**Identification of a crystal with a given maximum atomic spin moment among crystals of space group Pmmm**

The target is a maximum atomic spin moment of 3.16 μB, with a tolerance of 0.10 μB, and the candidates are 10 crystals of space group Pmmm. Their maximum atomic spin moment is calculated individually with PBE in GPAW 26.7.0.

For each candidate, the table below gives the mean nearest-neighbour distance obtained in previous calculations.

| candidate | mean nearest-neighbour distance (Å) |
|---|---|
| TiCrCN | 2.0894 |
| TaNbVMoS8 | 2.3938 |
| MnNiPdPt | 2.6770 |
| Fe2CoAg | 2.4907 |
| MnCdTe2 | 2.9708 |
| MnCoNiPt | 2.6077 |
| NbV2WO8 | 1.9783 |
| AlCo2Ni | 2.4920 |
| MnNi3 | 2.4893 |
| MnRu3 | 2.6245 |

Earlier results for crystals of space group Pmmm show that those with a larger mean nearest-neighbour distance mostly have a larger maximum atomic spin moment. This guides the choice of the next candidate.

The first candidate is MnNiPdPt, whose maximum atomic spin moment comes out as 3.55 μB. The result exceeds the target. The next candidate is therefore MnCoNiPt, whose mean nearest-neighbour distance is smaller at 2.6077 Å. Its result is 3.11 μB. This crystal is therefore the one sought, and the search ends.